This search looks for a crystal with a surface energy of 2.67 J/m², within 0.10 J/m², among 12 films with (11-20) faces. Each candidate is calculated separately with PBE as implemented in the unnamed code.

Earlier calculations give the following values of mean nearest-neighbour distance for the candidates.

```
candidate           crystal structure   film  mean nearest-neighbour distance (Å)
AlNi(11-20)                      R-3m  6.8 Å                               2.4561
Cu2TeSe(11-20)                  P-6m2  4.1 Å                               2.4927
FeCo(11-20)                      R-3m  7.6 Å                               2.4248
CrAgTe2(11-20)                    R3m  6.2 Å                               2.6931
NbN(11-20)                    WC type  4.4 Å                               2.1177
Hg5Te3Se2(11-20)                  R3m  9.2 Å                               2.7071
GaIn4Sb5(11-20)                   R3m  7.0 Å                               2.8133
Ga3InSb2As2(11-20)               P3m1  8.6 Å                               2.5533
HfNb2VC4(11-20)                   R3m  6.3 Å                               2.0703
TiTaAlC(11-20)                 P6_3mc  7.7 Å                               2.2604
Ag2F(11-20)                 CdI2 type  7.6 Å                               2.4582
AlInO3(11-20)                     R3m  6.6 Å                               1.8919
```

Earlier results show that for films with (11-20) faces the surface energy is mostly lower when the mean nearest-neighbour distance is larger. The choice of candidates follows this trend.

Starting with FeCo(11-20), the calculated surface energy is 2.38 J/m².

The result is too low. The next candidate therefore has a smaller mean nearest-neighbour distance: TiTaAlC(11-20), at 2.2604 Å, which gives 2.71 J/m².

The result agrees with the target of 2.67 J/m² within the tolerance, and this crystal is therefore the one that was sought.